Question: which of 11 crystals that contain hafnium has a volume per atom of 22.78 Å³, within 0.20 Å³? Volume per atom was calculated one candidate at a time with r2SCAN+D3(BJ) in VASP.

The table lists the candidates and their mean atomic mass, which is known in advance.

```
candidate	mean atomic mass (u)
Hf2Sn2Se5S3 (Pm)	90
ZrHf2Se5S (Cm)	97
Hf2TeSeS2 (Pm)	105
Hf4TiSnS12 (P-1)	70
Hf2VTe2S4 (C2/m)	88
ZrHfTiS6 (R3)	57
Hf2TiSe3S3 (Cm)	82
HfTeS (C2/m)	113
HfTi4Se7S3 (P3m1)	68
HfWSeS3 (P3m1)	90
HfTiVTe2S4 (Cm)	73
```

In crystals that contain hafnium, the mean atomic mass and volume per atom have mostly moved together in earlier results: a higher mean atomic mass, a larger volume per atom. That is used to pick the next candidate.

I started with ZrHf2Se5S. Result: 24.81 Å³.

Too high, so next a crystal with a lower mean atomic mass: Hf2TiSe3S3 (82 u), which gives 22.67 Å³.

That is close enough to 22.78 Å³ to be within the tolerance, so this crystal is the one sought.